Which of 10 films with (100) faces has an ionisation energy of 7.99 eV, within 0.10 eV? We calculate the ionisation energy one candidate at a time with PBEsol in SIESTA. These calculations start from structures relaxed with PBE.

Previous calculations provide the following values of band gap for the candidates:

\begin{tabular}{lrrr}
\hline
candidate & crystal structure & film & band gap (eV) \\
\hline
ZrHfO4(100) & Pmmn & 3.6 Å & 3.63 \\
In5AsP4(100) & Imm2 & 8.5 Å & 1.24 \\
AlGaWO6(100) & P-42\_1m & 9.2 Å & 1.27 \\
Ga2O3(100) & C2/m & 12.1 Å & 1.83 \\
MgNb2O6(100) & P-42\_1m & 4.8 Å & 3.91 \\
Al5SbAsP3(100) & – & 8 Å, Sb at the surface & 1.16 \\
InCu3O2(100) & P2 & 4.6 Å & 0.87 \\
LaAgSO(100) & P4/nmm & 12.3 Å & 1.21 \\
Ge4Se5S3(100) & C2 & 10.2 Å & 1.26 \\
Sr2TiSnO6(100) & I4/m & 11.3 Å & 2.62 \\
\hline
\end{tabular}

Among films with (100) faces, previous calculations indicate that those with a larger band gap tend to have a higher ionisation energy. The search uses this trend.

1. The search begins with Ge4Se5S3(100). Its calculated ionisation energy is 5.58 eV.
2. The value is too low. Next comes ZrHfO4(100), with a larger band gap of 3.63 eV, giving 6.12 eV.
3. Too low: the next candidate needs a larger band gap. MgNb2O6(100), at 3.91 eV, yields 8.03 eV.

The search concludes with this crystal, which matches the target.